Calculations with PBEsol in GPAW 26.7.0, one candidate at a time, are to find which of 8 films that contain germanium has a work function of 5.15 eV within 0.02 eV.

The following table gives, for each candidate, the mean nearest-neighbour distance obtained in earlier calculations.

```
candidate       crystal structure                     film  mean nearest-neighbour distance (Å)
Pd2SiGe(100)               Pmn2_1                    6.9 Å                               2.4092
GeSb3(0001)                     –  15 Å, Ge at the surface                               2.8420
ZnGeAs2(11-20)                R3m                    6.0 Å                               2.4044
PtGe4(100)                 P4/nbm                   12.0 Å                               2.5322
SiGeSn2(010)                   Cm                    5.5 Å                               2.7136
Li2ZnGe(110)                F-43m                    4.3 Å                               2.5420
CoPdSiGe(001)                P2_1                    4.7 Å                               2.2927
TiSiGe(010)                  Fdd2                    4.3 Å                               2.4871
```

Earlier results for films that contain germanium show that those with a larger mean nearest-neighbour distance mostly have a smaller work function. The choice of candidate follows this rule. The first candidate is PtGe4(100), with a work function of 4.63 eV. The result is too low, which points to a smaller mean nearest-neighbour distance. The next candidate is therefore ZnGeAs2(11-20), with a mean nearest-neighbour distance of 2.4044 Å, and it gives 5.14 eV. This is the crystal in question, and no further candidates need be examined.